Which of 15 arsenic-doped crystals has a substitution energy of 6.817 eV, to within 0.300 eV? The substitution energy is calculated with r2SCAN+rVV10 in the unnamed plane-wave code, one candidate at a time.

From earlier calculations, the distance to the site's neighbours of each candidate is already known, as listed below.

\begin{tabular}{lrrr}
\hline
candidate & crystal structure & defect & mean distance to neighbours (Å) \\
\hline
Ca2SnO4 & Pbam & As-doped, cell of 28 atoms & 2.64 \\
BiFeO3 & R3c & As-doped, cell of 40 atoms & 2.16 \\
Al4C3 & R-3m & As-doped, cell of 63 atoms & 2.32 \\
WO3 & P4/nmm & As-doped, cell of 32 atoms & 1.78 \\
ZnAl2O4 & spinel & As-doped, cell of 28 atoms & 2.12 \\
LiNbO2 & P6\_3/mmc & As-doped, cell of 32 atoms & 2.41 \\
W2SeS3 & P-3m1 & As-doped, cell of 36 atoms & 2.53 \\
WMo3Te7Se & P3m1 & As-doped, cell of 48 atoms & 2.53 \\
BaSrTi2O6 & R3m & As-doped, cell of 30 atoms & 2.43 \\
W3MoTe4Se4 & Pm & As-doped, cell of 24 atoms & 2.61 \\
ZnO & wurtzite & As-doped, cell of 48 atoms & 2.07 \\
MoSeS & P-6m2 & As-doped, cell of 24 atoms & 2.53 \\
TiFe4Si3 & P4/mmm & As-doped, cell of 32 atoms & 2.38 \\
In4CuAg3Te8 & P-4 & As-doped, cell of 32 atoms & 2.52 \\
WMoS4 & P-6m2 & As-doped, cell of 24 atoms & 2.53 \\
\hline
\end{tabular}

Among arsenic-doped crystals, a larger distance to the site's neighbours has mostly gone with a lower substitution energy in earlier results, and this guides which candidate to try. For the first candidate, As-doped WMoS4, we obtain a substitution energy of 2.240 eV. That is too low, so we turn to a crystal with a smaller distance to the site's neighbours: As-doped ZnO, whose distance to the site's neighbours is 2.07 Å. It gives 3.541 eV. Since the value is too low, we choose As-doped WO3, with a smaller distance to the site's neighbours of 1.78 Å, and obtain 6.980 eV. This is the crystal that meets the target of 6.817 eV, and we stop after three runs.